Finding the pressure at which the lattice parameter a of TiCu (P4/nmm) is 2.978 Å, within 0.005 Å, took several PBEsol calculations in VASP, which I describe below. The settings open to us are 0, 4, 8 and 16 GPa, and no other values can be run.

To begin with I tried 0 GPa, which gave 3.077 Å.
The value so far was too high, and since pressure usually shortens the lattice parameters, the next setting had to lie on the side that corrects this. I chose 8 GPa, which gave 3.024 Å.
From a linear estimate based on the last two runs, the target should lie near 14.9 GPa, so I went to the nearest available setting, 16 GPa, and got 2.981 Å.
Since this lies within the tolerance, the search was complete after three runs.

The runs I mentioned are gathered in the following table, in the same order as I ran them.

| pressure (GPa) | a (Å) |
|---|---|
| 0 | 3.077 |
| 8 | 3.024 |
| 16 | 2.981 |